# Adjusting the minimum direct gap of Mg3ZnSeS3 (Pmm2) by varying the biaxial strain in the (001) plane

Here the aim is to adjust the biaxial strain in the (001) plane until the minimum direct gap of Mg3ZnSeS3 (Pmm2) comes within 0.004 eV of 2.523 eV. Each run is a calculation with WC in SIESTA. It should be kept in mind that runs are possible at -3, -2, -1 and 0 % and at no other settings.

The first run, at 0 %, gives 2.603 eV. Since the first run sat at the edge of the available settings and its value was too high, the remaining settings all lie on one side. Of these, -2 % is tried next and gives 2.556 eV.

A straight line through the last two results reaches the target at about -3.4 %. The nearest available setting is -3 %, which gives 2.523 eV. With this result the target is met within the tolerance. In total the search required three runs.